## Control of mean nearest-neighbour distance in GeSe (single layer) by biaxial strain in its plane

The objective is a mean nearest-neighbour distance of 2.5565 Å for GeSe (single layer), to within 0.0010 Å, by adjusting the biaxial strain in its plane. Each run is a PET-OMat-S calculation in UPET 0.3.1. Calculations are available only at the following settings: -1, -0.5, 0, +0.5 and +1 %.

An initial run is made at 0 % and gives 2.5670 Å.

With the result too high, the next setting is chosen on the side indicated by physics: stretching a crystal usually moves its atoms apart. The run at −1 % returns 2.5563 Å.

The result is close enough to the target, and the search stops after two runs.

Interpolated between the runs, the setting for exactly 2.5565 Å is about −0.981 %.